A search among crystals that contain oxygen for a given mean nearest-neighbour distance: progress report

The question is which of 11 crystals that contain oxygen has a mean nearest-neighbour distance of 1.7782 Å, within 0.0200 Å. We calculate the mean nearest-neighbour distance with PBEsol+D3 in SIESTA, one candidate at a time. The mean atomic mass is already known for each candidate and is listed in the table below.

| candidate | mean atomic mass (u) |
|---|---|
| SrCaO4 (I422) | 31.95 |
| CsLiSO4 (P6_3) | 33.70 |
| GeO2 (P3_121) | 34.88 |
| AlCuO2 (R-3m) | 30.63 |
| SrCO3 (R-3c) | 29.53 |
| Zn2CdO3 (Cmc2_1) | 48.53 |
| ZnO (rock salt) | 40.69 |
| Na2CO3 (P6_3/mmc) | 17.66 |
| Sr2Sb2S3O2 (C2/m) | 60.77 |
| ZnO2 (Pa-3) | 32.46 |
| Lu2SO2 (Ima2) | 82.80 |

Among crystals that contain oxygen, a higher mean atomic mass has mostly gone together with a larger mean nearest-neighbour distance in earlier results. That trend helps decide which candidate to try next. The first candidate is Na2CO3, and its mean nearest-neighbour distance comes out as 1.6860 Å. The target lies higher, so we went to a crystal with a higher mean atomic mass: SrCO3, at 29.53 u, which gives 1.5397 Å. Against the rule of thumb, SrCO3 takes us further from the target. Clearly the mean atomic mass is not the only factor. Since the value is too low, we picked ZnO, which has a higher mean atomic mass of 40.69 u. The result is 2.1102 Å. A straight line through the last two results puts the target at a mean atomic mass of about 34.20 u. Of the remaining candidates, CsLiSO4 (33.70 u) comes nearest, and it gives 1.7882 Å. The result lies close enough to 1.7782 Å, which makes this crystal the one we wanted. The search ended after four runs.